At which biaxial strain in the (010) plane does Ba2ZnBi2 (Ibam) reach a strain normal to the plane of 1.751 %, within 0.200 %? I worked this out with MACE-MPA-0 calculations in MACE. The setup allows runs at -3, -1.5, +1.5 and +3 %, but not at any other setting.

The first run, at -1.5 %, gave 0.796 %.

With the current value too low, and given that a crystal that is stretched in a plane usually gets thinner across it, the sensible next step was -3 %. It produced 1.714 %.

Since that falls inside the tolerance, no further runs were needed. In total it took two runs.